Our search covers 9 crystals that contain zinc. The target is a density of states near the Fermi level of 0.286 states/eV per atom with a tolerance of 0.010 states/eV per atom. Each step is one calculation with PBEsol+D3(BJ) in GPAW 26.7.0.

The mean nearest-neighbour distance of each candidate has been calculated before. These results are collected below.

| candidate | mean nearest-neighbour distance (Å) |
|---|---|
| ZnSiN2 (P-6m2) | 1.800 |
| CaZn5 (P6/mmm) | 2.615 |
| SrZn5 (P6/mmm) | 2.659 |
| ZnGeAsP (P3m1) | 2.331 |
| ZnSe (rock salt) | 2.601 |
| ZnSnN2 (P-6m2) | 1.970 |
| ZnSnAs2 (R3m) | 2.467 |
| LaZn5 (P6/mmm) | 2.650 |
| LiZn (Fd-3m) | 2.572 |

In earlier results for crystals that contain zinc, crystals with a larger mean nearest-neighbour distance mostly show a higher density of states near the Fermi level. The choice of candidate follows this trend.

1. We begin with LaZn5. Its density of states near the Fermi level comes out as 0.372 states/eV per atom.
2. That is too high, so next we pick a crystal with a smaller mean nearest-neighbour distance: ZnGeAsP, at 2.331 Å. It gives 0.107 states/eV per atom.
3. The last two results define a straight line. It reaches the target at a mean nearest-neighbour distance of roughly 2.546 Å, so we take LiZn, with 2.572 Å. The result is 0.293 states/eV per atom.

That value is near enough to the target, and we stop here with this crystal.